Which of 14 crystals of space group P6_3/mmc has a density of 1.4 g/cm³, within 0.3 g/cm³? The density is calculated for one candidate at a time with PBE in Quantum ESPRESSO 7.5.

The mean atomic mass of each candidate is already known:

```
candidate	mean atomic mass (u)
BaMnO3	48
Ta2N	125
YVO3	38
HfMo2N3	69
ScCrC2	30
Zr2SnC	78
NbFe2	68
InNiAu	123
Al3Ge	38
LiMg2	19
ZrAl2	48
BaSnO3	61
AlInO3	38
MnInO3	44
```

Among crystals of space group P6_3/mmc, a higher mean atomic mass has mostly gone with a higher density in earlier results, and the search uses this.

The search starts with Ta2N, which yields 15.3 g/cm³.

The last result is above the target, so LiMg2 follows, whose mean atomic mass of 19 u is lower. It yields 1.4 g/cm³.

This is the crystal the search was looking for. It took two runs.